Finding the biaxial strain in the (001) plane that gives GeSnO4 (P2_1/c) the wanted minimum direct gap

We look for the biaxial strain in the (001) plane at which GeSnO4 (P2_1/c) has a minimum direct gap of 1.22 eV, within 0.03 eV, and run PBEsol calculations in the unnamed plane-wave code to find it. The workflow accepts only -1.6, -0.8, 0, +0.8 and +1.6 % as settings, so the answer has to come from this list.

At 0 %, the first calculation yields 1.00 eV. Since the value is too low and one point gives no direction, we add a run at -1.6 %, which yields 1.30 eV. A straight line through the last two points meets the target at roughly -1.17 %. At -0.8 %, the nearest setting, we get 1.16 eV. We find no setting that hits 1.22 eV. The results for -1.6 % and -0.8 % sit on either side of it, both outside the tolerance. Of the two, -0.8 % is closer, with 1.16 eV. A straight line through both results crosses 1.22 eV near -1.14 %.